**Finding the biaxial strain in the (0001) plane at which Cd6Te2SeS3 (P3m1) reaches a target density**

Calculations with PBE in VASP are used to locate the biaxial strain in the (0001) plane at which Cd6Te2SeS3 (P3m1) has a density of 5.03 g/cm³, within 0.01 g/cm³. Calculations are available only at 0, +1.5, +3 and +4.5 %.

A first calculation at 0 % yields 5.11 g/cm³. It is known that stretching a crystal usually lowers its density. Given a result that is too high, the search continued with +1.5 %, which gave 5.02 g/cm³. This meets the target 5.03 g/cm³ within the tolerance, and no further run is needed. By interpolation between the runs, the setting for exactly 5.03 g/cm³ is about +1.33 %.